Adjusting biaxial strain in the (010) plane to reach a target density for Zr2HfSnO8 (Amm2)

The task is to find the biaxial strain in the (010) plane at which Zr2HfSnO8 (Amm2) has a density of 7.12 g/cm³, to within 0.01 g/cm³. I use CHGNet 0.3.0 in the chgnet package for the runs. In this workflow I am limited to the settings -1, -0.5, 0, +0.5 and +1 %.

My first run is at 0 % and gives 7.20 g/cm³. So far the result has been too high. Stretching a crystal usually lowers its density, which is why I chose +1 % for the next run. The result was 7.12 g/cm³. The search is complete after two runs, as the result falls within the tolerance.